## Sr3Fe2CuO6 (P4/mmm): the biaxial strain in the (001) plane that gives the wanted strain normal to the plane

The aim is a strain normal to the plane of 0.72 % for Sr3Fe2CuO6 (P4/mmm), within 0.10 %. The biaxial strain in the (001) plane required is searched for with PBEsol in the unnamed code. No settings other than -1.6, -0.8, +0.8 and +1.6 % were considered in the runs.

The first calculation, at +0.8 %, results in -0.72 %. The result is too low, and a crystal that is stretched in a plane usually gets thinner across it. The next setting is therefore -1.6 %, for which 1.60 % is obtained.

A straight line through the last two runs reaches the target at about -0.69 %. The nearest available setting, -0.8 %, gives 0.74 %. This is within the tolerance, and the search is ended.